The task is to find the share of Zn replaced by Cd that gives ZnS (zinc blende) a shear modulus of 17.9 GPa within 0.9 GPa. Each run is a PBEsol calculation in VASP. Calculations can only be done at 0, 25, 50, 75 and 100 %.

The first run is at 25 % and gives 27.9 GPa. The result lies above the target, so a second point is needed to find the direction. At 75 % the value is 20.8 GPa. The straight line through the two most recent points crosses the target at about 95 %. Running at 100 %, the nearest option, gives 17.3 GPa. With this result inside the tolerance, the search is complete after three runs.